At what biaxial strain in the (001) plane does the volume per atom of Ni2Cu3 (C2/m) come to 11.200 Å³, within 0.020 Å³? The runs below, done with PBE in VASP, answer this. Keep in mind that we can run it at -2.4, -1.2, 0, +1.2 and +2.4 %, and at no other setting.

I started at -1.2 %, which gave 11.337 Å³. Up to now the value is too high. It is known that stretching a crystal usually gives it more volume. Following that, the search moves on to -2.4 %, where the result is 11.213 Å³. That meets the target within the tolerance, so there was no need to go further. In all, the search used two runs.